Among 11 films with (11-20) faces, we look for an ionisation energy of 4.835 eV with a tolerance of 0.050 eV. The ionisation energy of each candidate is calculated with PBEsol in PySCF, one at a time. Before these calculations, the structures had been relaxed with PBE, which is a different method. Before choosing, we collect what is already known. Earlier calculations provide the band gap for each candidate:

| candidate | crystal structure | film | band gap (eV) |
|---|---|---|---|
| Hg3TeSeS(11-20) | P3m1 | 8.9 Å | 0.71 |
| SnPb2TeS2(11-20) | P3m1 | 4.3 Å | 1.29 |
| K5BrCl4(11-20) | R-3m | 9.1 Å | 4.00 |
| AlIn4Sb3As2(11-20) | R3m | 4.5 Å | 1.25 |
| CdHgS2(11-20) | R3m | 4.2 Å | 1.69 |
| Cd2SeS(11-20) | P3m1 | 4.3 Å | 2.34 |
| Al2SbAs(11-20) | R3m | 12.7 Å | 0.67 |
| CdTe(11-20) | wurtzite | 11.7 Å | 1.42 |
| GeTe(11-20) | R3m | 4.2 Å | 0.54 |
| Pb3SeS2(11-20) | P-3m1 | 8.6 Å | 1.24 |
| Sn2Pb3Se3S2(11-20) | R-3m | 4.3 Å | 1.38 |

Earlier results for films with (11-20) faces show that those with a larger band gap mostly have a higher ionisation energy. This rule guides the choice of the next candidate.

1. Starting with GeTe(11-20), we obtain 4.642 eV.
2. This is too low, so the next candidate should have a larger band gap. We take Hg3TeSeS(11-20), whose band gap is 0.71 eV. It gives 5.196 eV.
3. This is too high, so the next candidate should have a smaller band gap. We take Al2SbAs(11-20), whose band gap is 0.67 eV. It gives 4.867 eV.

The target is met by Al2SbAs(11-20), with 4.867 eV.